GaInSeS (P-6m2): finding the right strain along [0001] under uniaxial stress for a target band gap

We want the band gap of GaInSeS (P-6m2) at 0.414 eV, within 0.010 eV, and need the strain along [0001] under uniaxial stress that gets us there. Method: PBE+D3(BJ), program: VASP. The available settings are limited to -3, -2, -1 and 0 %, and the answer must be sought among these.

At 0 % the first run comes out at 0.642 eV.

Since the first run already used an extreme setting and its value was too high, the search can only move one way. -1 % is next and gives 0.567 eV.

Drawing a straight line through the last two points puts the target near -3.0 %. So next is -3 %: 0.408 eV.

That matches 0.414 eV within the tolerance. Search finished.